**Finding the biaxial strain in the (0001) plane that gives Ti (hcp) a wanted volume per atom**

Calculations with PBE in VASP are used to determine the biaxial strain in the (0001) plane at which the volume per atom of Ti (hcp) comes to 17.137 Å³, within a tolerance of 0.030 Å³. In answering it, we can draw only on calculations at -2.4, -1.6, -0.8 and 0 %, the settings at which runs are possible.

The search opens with a run at -1.6 %, and the result is 16.957 Å³. The result up to this point is too low. It is known that stretching a crystal usually gives it more volume, so the setting has to be shifted accordingly, and with 0 % the calculation gives 17.295 Å³. The linear estimate based on the two most recent runs is about -0.75 %. Since -0.8 % is the nearest setting available, we calculate there and find 17.127 Å³. This lies within the tolerance of the target, so the search ends here.